Among 11 crystals that contain magnesium, one is sought whose formation energy is -1.37 eV/atom within 0.09 eV/atom. Calculations with r2SCAN in the unnamed code are run on one candidate after another.

We have the volume per atom for all candidates from earlier calculations. They are listed here.

```
candidate            volume per atom (Å³)
Mg3CdGe2 (Pn-3m)                   21.847
MgS (zinc blende)                  22.689
MgZnS2 (R3m)                       21.079
Mg2Ge3 (C2/m)                      19.180
Mg2ZnCdO4 (P3m1)                   12.865
MgAlGaO4 (Cm)                       9.789
MgZnSe2 (R3m)                      24.459
Sr2MgCd3Bi2Sb2 (Cm)                31.541
MgCd3Ge2 (Pn-3m)                   22.698
MgZnO2 (R3m)                       11.825
Sr2Mg3CdBi2Sb2 (Cm)                31.282
```

The choice is guided by earlier results for crystals that contain magnesium. There, crystals with a larger volume per atom mostly had a higher formation energy.

1. We start with MgAlGaO4 and get -2.80 eV/atom.
2. The last result sits below the target. Next comes MgZnS2, with its larger volume per atom of 21.079 Å³, and it gives -1.32 eV/atom.

This is the crystal we were looking for, so the search stops here.